# On the pressure required for a given mean nearest-neighbour distance of SiCO4 (C222_1)

For SiCO4 (C222_1), the pressure is sought at which the mean nearest-neighbour distance equals 1.422 Å within a tolerance of 0.001 Å. The calculations are done with PBE in GPAW 26.7.0. Only the settings 0, 5, 10 and 15 GPa are available for the runs.

The initial calculation at 5 GPa yields 1.430 Å.

It is known that pressure usually brings the atoms closer together. As the value so far is too high, the next setting lies on the side this indicates, and the run at 15 GPa gives 1.422 Å.

The result agrees with the target of 1.422 Å within the tolerance, so the search is complete after two runs.